The aim of this search is to find which of 11 crystals that contain tin has a longitudinal speed of sound of 3.173 km/s, within 0.100 km/s. The longitudinal speed of sound is calculated for one candidate at a time with PBEsol in VASP 6.6.1.

The table below records the volume per atom of the candidates, taken from earlier calculations.

```
candidate             structure  volume per atom (Å³)
Be2SiSnSb2As2                P1                  23.0
SiSn                       R-3m                  26.7
CuAgSn                   I4/mmm                  17.8
Ge5Sn                     I-4m2                  24.7
RbSnI3         cubic perovskite                  46.5
La2SnPbO6                   R-3                  15.9
Cu3Pd3Sn2                 P-6m2                  14.9
Sn2SbBr                   P-6m2                  30.8
GeSnO4                  P-42_1m                  10.8
Si3SnO8                      C2                  15.6
SnO2                   I4_1/amd                  13.8
```

Within crystals that contain tin, earlier results suggest that the longitudinal speed of sound is mostly lower where the volume per atom is larger. The candidates are chosen with this in mind.

The search started from Ge5Sn, for which the calculated longitudinal speed of sound is 4.570 km/s. As the value is too high, the search moved to a larger volume per atom, taking Sn2SbBr (30.8 Å³). The outcome was 3.151 km/s. This identifies the crystal sought, and no further candidates need to be examined.